Calculations with the unnamed plane-wave code at the PBE level are used to find the share of N replaced by C at which Ta2N (P-31m) has a formation energy of -0.84 eV/atom ± 0.02 eV/atom. The data set contains runs at 0, 33.3, 66.7 and 100 % and at no other settings.

The first run, at 0 %, gives -0.91 eV/atom. Result of the first run, at an extreme setting: too low. Settings on one side are therefore excluded, and 33.3 % is run next. It gives -0.84 eV/atom. With -0.84 eV/atom at 33.3 %, the target of -0.84 eV/atom is met after two runs.